## Matching a target minimum optical phonon frequency within a set of crystals of space group I-4m2

In this exercise, we search 12 crystals of space group I-4m2 for one with a minimum optical phonon frequency of 124.93 cm⁻¹, to within 4.00 cm⁻¹. Each candidate is calculated separately with SevenNet-0 in SevenNet 0.13.0.

We start from the bulk modulus of each candidate, which earlier calculations provide. The values are collected below.

| candidate | bulk modulus (GPa) |
|---|---|
| SrMnAgAs2 | 56 |
| Al2Ga3Sb2As3 | 50 |
| TaSi4Ge5 | 90 |
| HfTiSiGeO8 | 207 |
| ZrNbSi2O8 | 188 |
| CsKBrNO8 | 18 |
| Be4CdS5 | 80 |
| TaInSi2O8 | 215 |
| MgZn4O5 | 126 |
| Zn3Te2Se | 46 |
| Zn4CdO5 | 122 |
| SiGeSn2O8 | 184 |

We pick candidates with one trend in mind. In earlier results for crystals of space group I-4m2, a higher bulk modulus mostly came with a higher minimum optical phonon frequency. Our first run is for Zn3Te2Se, which gives 49.99 cm⁻¹. Too low. Next is SiGeSn2O8, whose bulk modulus is higher, at 184 GPa. Its result is 114.54 cm⁻¹. The last two results, joined by a straight line, point to a bulk modulus of about 206 GPa. Among those left, HfTiSiGeO8 is closest at 207 GPa. It gives 113.01 cm⁻¹. This goes against the rule of thumb: HfTiSiGeO8 takes us further from the target. Clearly the bulk modulus is not the only factor, and the search goes on. Since we are below the target, we move to a higher bulk modulus and try TaInSi2O8, with a bulk modulus of 215 GPa. This gives 123.32 cm⁻¹. The result is within the tolerance, and this crystal is the one the search was after.